# Which biaxial strain in the (0001) plane brings the minimum direct gap of ScZnGaO4 (R3m) to a set value?

For ScZnGaO4 (R3m), find the biaxial strain in the (0001) plane that gives a minimum direct gap of 2.393 eV, to within 0.006 eV. You compute each setting with PBEsol in VASP 6.6.1. Only the settings -1.2, 0, +1.2 and +2.4 % are available for runs.

You start at -1.2 % and obtain 2.309 eV.

The first value is too low, and the setting behind it already lies at the edge of the range. The remaining candidates all lie on one side, and 0 % comes next. It yields 2.350 eV.

A linear estimate from the last two runs points to about +1.3 %. You take the closest setting, +1.2 %, and get 2.393 eV.

That meets the target within the tolerance. The search ends here, after three runs.